**Search over share of Ge replaced by Sn for a prescribed mean nearest-neighbour distance of GeC (R-3m)**

The question is at which share of Ge replaced by Sn the mean nearest-neighbour distance of GeC (R-3m) equals 1.79 Å, to within 0.01 Å. It is answered by PET-OMat-S calculations carried out in UPET. Runs are available only at the following settings: 0, 25, 50, 75 and 100 %.

The initial calculation at 100 % yields 1.90 Å. First run: boundary setting, value too high. Consequently only one direction is open. The next run, with 50 %, returns 1.83 Å. A straight line through the last two runs reaches the target at about 21 %. The nearest available setting is 25 %, which gives 1.81 Å. Direction correct, step insufficient. Next run at 0 %: 1.79 Å. This meets the target within the tolerance, which concludes the search.